### A target effective electron mass among crystals that contain germanium

For a set of 13 crystals that contain germanium, the task is to find one with an effective electron mass of 0.69 mₑ, within 0.02 mₑ. Candidates are calculated one by one with rSCAN in GPAW 26.7.0. The calculations used crystal structures that had been relaxed beforehand with r2SCAN. The band gap of each candidate is known from earlier calculations and is listed in the table below.

| candidate | structure | band gap (eV) |
|---|---|---|
| Al2GeSe | I-42d | 1.53 |
| Ge3Sn3N8 | P-6 | 1.17 |
| GeSnSeS | R3m | 0.40 |
| ZrSiGeO6 | P2 | 5.16 |
| ZnCuAgGeS4 | I-4 | 0.70 |
| KGeI3 | R3m | 1.27 |
| Hf3Ge3N8 | P-6 | 2.04 |
| GeO2 | P6_222 | 3.92 |
| Si2GeSnO8 | Imm2 | 3.43 |
| NaAgGeS3 | P2_1 | 1.82 |
| HfSiGeO6 | P2 | 5.07 |
| Si3Ge3N8 | P-6 | 3.82 |
| NaAg3Ge2S6 | P1 | 1.32 |

For crystals that contain germanium, earlier results show that a larger band gap mostly goes with a larger effective electron mass, and the choice of candidates followed this trend.

For the first candidate, GeSnSeS, the result is 0.28 mₑ. Too low, so a crystal with a larger band gap is tried: ZrSiGeO6, at 5.16 eV, which gives 0.69 mₑ. The result matches the target of 0.69 mₑ within the tolerance, so this crystal is the one sought.